The question is which of 9 crystals that contain zinc has a Debye temperature of 540 K, within 10 K. Candidates were calculated one after another with MACE-MPA-0 using MACE.

Each candidate's mean atomic mass, known beforehand, is shown below.

```
candidate          structure  mean atomic mass (u)
Mg2Zn2GeSn3O12            R3                 40.01
MgZn2CdSi2O8            C2/m                 32.26
Mg2ZnHgTe2S2            Fmm2                 79.24
Zn6Te2SeS3              Pmm2                 68.55
Zn6Se5S                 C2/m                 68.27
ZnCd4O5                 I4/m                 59.50
Zn2Pt           antifluorite                108.61
Zn3HgSeS3               P3m1                 71.49
ZnCd2Hg3Te6               P1                138.13
```

In the search, use was made of the tendency, seen in earlier results for crystals that contain zinc, of a higher mean atomic mass to go mostly with a lower Debye temperature.

The search was begun with Zn2Pt, for which 149 K was obtained.

This result is too low, so a candidate with a lower mean atomic mass was taken next: MgZn2CdSi2O8, with a mean atomic mass of 32.26 u. It gave 543 K.

This crystal was therefore identified as the one sought, after two runs.